This search varies the pressure for Al2InF9 (P4/mmm). The target is a minimum direct gap of 8.248 eV, give or take 0.030 eV. The calculations use HSE06 in VASP 6.6.1. The geometries used here were relaxed with PBEsol first. We can run at 0, 1.5, 3 and 6 GPa. No other settings are possible.

First run: at 0 GPa, the value is 7.649 eV. The first run sat at the edge of the available settings. Its value came out too low. All remaining candidates lie on one side, and 1.5 GPa is next. It yields 7.810 eV. A linear estimate from the last two runs points to about 5.6 GPa. We run at 6 GPa, the closest setting available. The result is 8.242 eV. This is close enough to the target of 8.248 eV. The search is complete.